### Screening crystals of space group R3m that contain bromine by band gap

The aim is to find, among 15 crystals of space group R3m that contain bromine, one with a band gap of 1.0 eV ± 0.2 eV. Candidates are calculated one by one with PBE in GPAW.

Earlier calculations provide the mean nearest-neighbour distance for all candidates. They are listed here.

| candidate | mean nearest-neighbour distance (Å) |
|---|---|
| K2MoBr3Cl3 | 2.719 |
| RbAgIBr | 3.143 |
| Mg2AsBr | 2.580 |
| LiAgIBr | 2.855 |
| NaAgBrCl | 2.850 |
| GaCuAsBr | 2.425 |
| K2ReBr3Cl3 | 2.702 |
| CsGeBr3 | 2.859 |
| Sr2IBrCl2 | 3.054 |
| Cs2GaTlBr3F3 | 2.672 |
| Y2CdP2Br2 | 2.681 |
| Y2ZnP2Br2 | 2.574 |
| AlAuAsBr | 2.426 |
| KAgIBr | 3.099 |
| CsLiBrCl | 2.993 |

For crystals of space group R3m that contain bromine, a larger mean nearest-neighbour distance mostly goes with a larger band gap. The choice of candidate follows this.

First candidate: CsLiBrCl. Result: 4.2 eV. The value is above the target, so we pick a smaller mean nearest-neighbour distance. AlAuAsBr has 2.426 Å and gives 0.9 eV. That is within the tolerance, so this crystal is the one sought. The search took two runs.